**Screening of crystals of space group Amm2 for a target band gap**

Among 9 crystals of space group Amm2, the aim was to find one with a band gap of 3.445 eV within 0.100 eV. The band gap was calculated for one candidate at a time with LDA in GPAW 26.7.0. Before the properties were calculated, each structure had been relaxed at the HSE06 level.

The search was guided by the known mean atomic mass of each candidate, given in the table below.

| candidate | mean atomic mass (u) |
|---|---|
| Li8SiSnO8 | 18.4 |
| Zn4AlGaAg2Se8 | 75.4 |
| Li8SnPbO8 | 28.3 |
| B8SbAsP6 | 29.3 |
| VTlF8 | 40.7 |
| Li8GeSnO8 | 20.8 |
| BaTiO3 | 46.6 |
| Li8TiSnO8 | 19.4 |
| Li8ZrSnO8 | 21.9 |

Candidates were selected using the trend found earlier for crystals of space group Amm2: a higher mean atomic mass mostly came with a smaller band gap.

A first calculation for Li8SnPbO8 yielded a band gap of 1.966 eV.

As the last result was too low, the search moved to a lower mean atomic mass and took Li8SiSnO8 (18.4 u), giving 3.387 eV.

This crystal was therefore the one sought, and the search ended.